Calculations with PBEsol in VASP determine the strain along [110] under uniaxial stress at which the volume per atom of In4Ni3Sn (P4mm) comes to 17.86 Å³, within 0.01 Å³. The available settings are limited to 0, +0.75, +1.5 and +2.25 %.

The first run, at 0 %, gives 17.72 Å³. It is known that stretching a crystal usually gives it more volume. The value so far being too low, +0.75 % was chosen next and gave 17.76 Å³.

A linear estimate from the last two results puts the target near +2.62 %. The closest setting is +2.25 %, which gives 17.86 Å³. This lies within the tolerance of the target, so the search ends.